Among 13 crystals of space group I-42m, we want one with a formation energy of -0.8926 eV/atom, give or take 0.1000 eV/atom. The calculations use MACE-MPA-0 in MACE and treat one candidate per run.

The following table gives the mean nearest-neighbour distance for each candidate, as obtained in earlier calculations.

| candidate | mean nearest-neighbour distance (Å) |
|---|---|
| Zr3TiSe8 | 2.597 |
| Li2MnSnS4 | 2.424 |
| Zr3TiS8 | 2.464 |
| KNb2BiO6 | 2.180 |
| Cu3SbS4 | 2.327 |
| In4SbP3 | 2.619 |
| NaHf2BiO6 | 2.175 |
| Mg2AlCuTe4 | 2.687 |
| Au2HgSnSe4 | 2.642 |
| Cs3NbO8 | 1.927 |
| InAgSi2O6 | 1.941 |
| Zr3TiO8 | 1.999 |
| Be3HgO4 | 1.765 |

Earlier results for crystals of space group I-42m show that those with a larger mean nearest-neighbour distance mostly have a higher formation energy. This guides which candidate to try next.

For the first candidate, Au2HgSnSe4, the calculation gives -0.1508 eV/atom. The target lies below this result, so the search continues with Li2MnSnS4, which has a smaller mean nearest-neighbour distance of 2.424 Å. It yields -0.8638 eV/atom. Since this matches -0.8926 eV/atom within the tolerance, the search ends with this crystal.